Among 11 sheets that contain tellurium, which has an interlayer binding energy of 0.128 J/m², within 0.007 J/m²? To find out, we calculated the interlayer binding energy of one candidate at a time with LDA in CP2K.

Earlier calculations give the layer spacing of every candidate. These values are collected in the table below.

```
candidate                          form  layer spacing (Å)
MoTe2              parallel, Te over Te              7.753
Bi2Te3             parallel, Te over Bi             10.479
VTe2         parallel, Te over a hollow              6.663
InTe               parallel, Te over Te              9.619
BiSbTeSe2          parallel, Se over Bi              9.898
TiTeSe             parallel, Se over Se              6.269
GaInTe2      parallel, Te over a hollow              8.506
MoTeSe          turned 180°, Te over Se              7.329
GeBi2Te4        turned 180°, Te over Te             14.945
Sc2GeTe2Se2        parallel, Se over Te             14.223
TiTe2              parallel, Te over Te              7.298
```

The choice is guided by earlier results for sheets that contain tellurium: those with a larger layer spacing mostly have a lower interlayer binding energy. A first calculation for MoTe2 gives 0.104 J/m². This is too low, so the next candidate should have a smaller layer spacing. We chose VTe2, with a layer spacing of 6.663 Å, which gives 0.290 J/m². The linear estimate based on the last two results is a layer spacing of about 7.612 Å. We therefore calculated MoTeSe, whose layer spacing of 7.329 Å is the closest among those left, and obtained 0.124 J/m². That matches the target of 0.128 J/m², so this is the crystal sought, found after three runs.